**Locating a chosen elastic constant C12 within crystals that contain bismuth**

Which of 12 crystals that contain bismuth has an elastic constant C12 of 74 GPa, within 4 GPa? To answer this, I calculated the elastic constant C12 of one candidate after another with SevenNet-0 in SevenNet. Earlier calculations provide the mean nearest-neighbour distance for each candidate, as listed in the following table.

```
candidate     structure  mean nearest-neighbour distance (Å)
Sc2InBiN4        P4/mmm                               2.3599
GaInBi2          P4/mmm                               3.2723
VFeBi      half-Heusler                               2.5808
CaLaBi           I4/mmm                               3.2632
Ba2NbBiO6        P4/mmm                               2.2788
NbSi2BiO8         I-4m2                               1.7512
YBiO3             P-3m1                               2.3459
TaPb2BiO6           R-3                               2.1716
YPtBi          P4_2/mmc                               2.9510
LaGa2BiO6         P-3m1                               2.0403
LiBiO3              R-3                               2.1291
NaBi             P4/mmm                               3.4209
```

Earlier results for crystals that contain bismuth show that those with a larger mean nearest-neighbour distance mostly have a lower elastic constant C12. I used this to guide the choice of the next candidate.

The elastic constant C12 of Sc2InBiN4, the first candidate, is 95 GPa.

Because this is too high, I picked VFeBi next, with a larger mean nearest-neighbour distance (2.5808 Å). The calculation yields 73 GPa.

With this result, the crystal meets the target value 74 GPa, and no further candidates were needed.